### Among indium-doped crystals, a crystal with the wanted substitution energy

Which of these 11 indium-doped crystals has a substitution energy of 3.7 eV, to within 0.1 eV? We work through them one at a time with PBE in VASP. The table below lists the distance to the site's neighbours of each candidate, taken from earlier calculations.

| candidate | crystal structure | defect | mean distance to neighbours (Å) |
|---|---|---|---|
| CaLu2S4 | spinel | In-doped, cell of 28 atoms | 2.67 |
| AlGa | Aem2 | In-doped, cell of 32 atoms | 2.86 |
| Hf2Al3Cu | R-3m | In-doped, cell of 24 atoms | 2.70 |
| Co2PdPtSi2 | P-4m2 | In-doped, cell of 24 atoms | 2.70 |
| AlN | zinc blende | In-doped, cell of 54 atoms | 2.11 |
| ZnTe | zinc blende | In-doped, cell of 32 atoms | 2.94 |
| CaSnF6 | R-3 | In-doped, cell of 32 atoms | 2.09 |
| Al2GaN3 | P3m1 | In-doped, cell of 48 atoms | 2.10 |
| CuAuSnBi | P3m1 | In-doped, cell of 36 atoms | 2.88 |
| PtSnSe4 | Imma | In-doped, cell of 24 atoms | 2.79 |
| Ba2SnO4 | Pbam | In-doped, cell of 28 atoms | 2.30 |

Earlier results tell us that for indium-doped crystals, the substitution energy is mostly lower when the distance to the site's neighbours is larger. That guides the choice here.

The first candidate is In-doped CuAuSnBi. Its substitution energy comes out as 0.0 eV. To bring the value up we choose a smaller distance to the site's neighbours: In-doped CaSnF6 has 2.09 Å and gives 3.6 eV. The result lies within the tolerance, so this crystal is the one we wanted.